The biaxial strain in the (111) plane is varied until the calculated maximum zone-centre phonon frequency without LO shift of YPtBi (half-Heusler) comes within 1 cm⁻¹ of 177 cm⁻¹. All runs use PBEsol in VASP. No settings other than -4.5, -3, -1.5 and 0 % are accessible to calculation.

A first calculation at 0 % gives a value of 164 cm⁻¹.

The value from the first run was too low, and that run already used an extreme setting. So the search can only go one way. -3 % comes next and gives 177 cm⁻¹. This result lies within the tolerance, and the search ended.